**Finding a chosen change in volume per atom among point defects in crystals that contain cadmium**

Which of 15 point defects in crystals that contain cadmium has a change in volume per atom of 0.922 %, within 0.100 %? The change in volume per atom is calculated for one candidate at a time. The calculations use SevenNet-0+D3(BJ) in SevenNet 0.13.0. The table below shows the distance to the site's neighbours for each candidate. These values come from earlier calculations.

```
candidate   crystal structure                                                                defect  mean distance to neighbours (Å)
ZnCd2Se2S                  Cm                                                              16.7% Cu                           2.3990
In2CdSnO6               P-3m1                                                              12.5% Hg                           2.3460
MgZn2Cd2O5                R3m                                            Ga-doped, cell of 30 atoms                           1.8842
CdP2                   Pna2_1                                            Pb-doped, cell of 24 atoms                           2.6711
ZnCdTeSe                 Pmm2                                            As-doped, cell of 32 atoms                           2.4905
HgCdSe2                  P3m1                                            Sb-doped, cell of 36 atoms                           2.7400
MgZn2CdO4                  Pm                                                              12.5% Cu                           2.0426
In2CdSe4                 Aem2                                                              12.5% Sn                           2.6199
CdHgSeS                   R3m  In-doped, −1.5% biaxial strain in the (0001) plane, cell of 28 atoms                           2.5318
MgCd5TeSe5                 Cm                                            Sb-doped, cell of 36 atoms                           2.7901
Mg6ZnCdO8              P4/mmm                                             N-doped, cell of 32 atoms                           2.1408
ZnCd5Se6                   R3                                            Bi-doped, cell of 24 atoms                           2.8342
ZnCdTe2                 P-4m2                       12.5% In, −2% biaxial strain in the (001) plane                           2.8379
Cd2SeS                     Pm                                            As-doped, cell of 32 atoms                           2.5780
Zn5CdTe5S                P3m1                                            Cu-doped, cell of 48 atoms                           2.5411
```

Among point defects in crystals that contain cadmium, a larger distance to the site's neighbours mostly goes with a larger change in volume per atom. Earlier results show this. We use it to pick the next candidate.

The search begins with As-doped ZnCdTeSe. The change in volume per atom is −0.005 %.

The result is below the target. A crystal with a larger distance to the site's neighbours is needed. Sb-doped HgCdSe2 has a distance to the site's neighbours of 2.7400 Å, and it gives 0.946 %.

This is the crystal we were looking for.